The question: which of 10 crystals that contain strontium has a shear modulus of 110.86 GPa, within 3.00 GPa? We calculate the shear modulus with WC in SIESTA 5.4.2, one candidate at a time. The table lists the formation energy of each candidate, as known from earlier calculations.

| candidate | structure | formation energy (eV/atom) |
|---|---|---|
| SrCaPI | P4/mmm | -1.36 |
| SrLi4N2 | I4_1/amd | -0.65 |
| Sr2TiPbO6 | Fm-3m | -2.61 |
| BaSrHf2O6 | Fm-3m | -3.58 |
| SrSb2O6 | P-31m | -1.91 |
| BaSrTiSnO6 | F-43m | -2.86 |
| SrGaCuP2 | I-4m2 | -0.60 |
| Sr3SnO | Pm-3m | -1.75 |
| SrSi2 | CdI2 type | -0.48 |
| Sr2ZrPbO6 | P4/mmm | -2.56 |

The choice is guided by earlier results for crystals that contain strontium, in which those with a higher formation energy mostly have a lower shear modulus.

We begin with SrLi4N2, which gives 31.64 GPa. Below the target, so we choose BaSrHf2O6, whose formation energy of -3.58 eV/atom is lower, and obtain 110.83 GPa. That is within the tolerance, so the search is over.